### Finding the share of Cl replaced by Br that gives Cs2SnCl6 (Fm-3m) a chosen lattice parameter a

This search looks for the share of Cl replaced by Br that gives Cs2SnCl6 (Fm-3m) a lattice parameter a of 10.339 Å. The tolerance is 0.020 Å. Each run uses PBEsol in VASP. Only 0, 33.3, 66.7, 83.3 and 100 % can be used. Other settings are not available for runs.

A first calculation at 33.3 % gives 10.514 Å. That is too high. The direction is not yet known. A second run goes at 0 %. It gives 10.346 Å. The result meets the target of 10.339 Å within the tolerance. The search stops after two runs.